# Finding the pressure that gives TiWO5 (I4mm) a chosen density

I want to find the pressure at which TiWO5 (I4mm) has a density of 4.34 g/cm³, within 0.04 g/cm³. For this I use PBE in VASP. Runs are possible at 0, 5, 10 and 20 GPa, and at no other settings.

Starting at 0 GPa, I find 4.16 g/cm³. The value so far is too low. Since pressure raises the density, I move to 5 GPa, which gives 4.32 g/cm³. This is close enough to the target of 4.34 g/cm³, and the search ends after two runs.